At which pressure does the lattice parameter a of Ta (bcc) reach 3.22 Å, within 0.01 Å? We answer this with PBEsol calculations in VASP. We pick the answer from 0, 4, 8 and 12 GPa, because those are the only settings we can run.

Starting at 0 GPa, we obtain 3.28 Å. The current value is too high. Physics tells us that pressure usually shortens the lattice parameters. On that basis we pick 8 GPa next and get 3.24 Å. The linear estimate from the last two runs points to about 12.0 GPa, so we run the nearest setting, 12 GPa, and get 3.22 Å. This meets the target of 3.22 Å within the tolerance, which ends the search after three runs.